The search ran over 14 single layers, looking for an ionisation energy of 5.58 eV within 0.06 eV. Candidates were calculated one after another with r2SCAN+D3(BJ) in VASP.

The table below gave the band gap for every candidate, taken from earlier calculations.

| candidate | band gap (eV) |
|---|---|
| Bi4Sb2Te9 | 1.01 |
| MoS2 | 1.78 |
| AuBr | 2.34 |
| GeSn3S8 | 1.52 |
| GaIn5Te3Se3 | 1.90 |
| Nb3ReSe8 | 0.26 |
| Hf4TiSe10 | 0.44 |
| InSiTe3 | 1.13 |
| As2Te3 | 0.68 |
| ZnPS3 | 2.80 |
| W2SeS3 | 1.89 |
| SnS2 | 1.97 |
| Nb2SeS3Br4 | 1.69 |
| HgPbTe2 | 0.74 |

We relied on a trend from earlier results for single layers: a larger band gap mostly came with a higher ionisation energy.

The first candidate was Nb2SeS3Br4, and its ionisation energy came out as 5.84 eV. With the result above the target, we chose GeSn3S8, which had a smaller band gap at 1.52 eV, and got 6.93 eV. This time the rule of thumb failed. GeSn3S8 took us further from the target, so the band gap was not all that counted. We kept going. To bring the value down, the next pick had a smaller band gap. It was Nb3ReSe8, whose band gap was 0.26 eV, and the result was 5.62 eV. So this crystal was the one, and the search ended.